For HfPbSO2 (P4/mmm), the question is which pressure yields a density of 9.02 g/cm³, within 0.04 g/cm³. The answer is sought through PBE calculations performed with CP2K. Only the settings 0, 3, 6, 9 and 12 GPa are accessible to the calculations.

The run at 6 GPa returns 8.92 g/cm³. At this stage the result is too low. It is known that pressure raises the density. The search therefore moves to 12 GPa, where the value is 9.28 g/cm³.

The straight line through the previous two results meets the target at about 7.7 GPa. Taking the nearest available setting, 9 GPa, the value obtained is 9.10 g/cm³. No available setting meets the tolerance. The target of 9.02 g/cm³ lies between the results for 6 GPa and 9 GPa, which are neighbouring settings, yet neither result is close enough. The nearest is 9 GPa, with 9.10 g/cm³. Linear interpolation between the two results reaches the target at about 7.7 GPa.